Searching over the biaxial strain in the (0001) plane for a wanted mean nearest-neighbour distance of GaSe (R3m)

At which biaxial strain in the (0001) plane does the mean nearest-neighbour distance of GaSe (R3m) reach 2.459 Å? We allow a tolerance of 0.001 Å and find the answer with PBE+D3(BJ) calculations in the unnamed code. Before we look for an answer, keep in mind that calculations can only be run at a fixed set of settings, namely -0.75, 0, +0.75 and +1.5 %.

Our first calculation is at +0.75 %, and the result is 2.464 Å. At this point the result is too high. Here a basic fact helps us: stretching a crystal usually moves its atoms apart. Following it, we choose 0 % for the next run and obtain 2.459 Å. We have reached 2.459 Å within the tolerance, and the search ends here.